For SiC (zinc blende), the biaxial strain in the plane normal to [001] that brings the pressure to 3.2 GPa within 0.4 GPa was sought through calculations with r2SCAN in the unnamed code. Runs are restricted to the settings -3, -2.5, -2, -1.5, -1 and -0.5 %.

The calculation at -3 %, the first of the series, gave 10.2 GPa. The result up to this point was too high. This, together with the fact that stretching a crystal lowers the pressure in it, led to -2.5 % being calculated next, and 8.4 GPa was obtained.

A linear estimate from the last two runs places the target near -1.06 %. The run was made at -1 %, the closest setting available, and gave 3.2 GPa. With this, the target was reached to within the tolerance after three runs in total.